Mean nearest-neighbour distance of Ta (bcc) as a function of biaxial strain in the (001) plane

The question is: what biaxial strain in the (001) plane brings the mean nearest-neighbour distance of Ta (bcc) to 2.8963 Å, to within 0.0020 Å? The calculations use spline MEAM in LAMMPS 22 Jul 2025. For this question, the set of allowed settings is fixed: -2, -1, 0, +1 and +2 %.

At +1 %, the first run gives 2.8860 Å.

The next run uses +2 % and gives 2.8952 Å. This choice follows from two facts: the value so far is too low, and stretching a crystal usually moves its atoms apart.

This lies within the tolerance around the target, and the search is complete after two runs.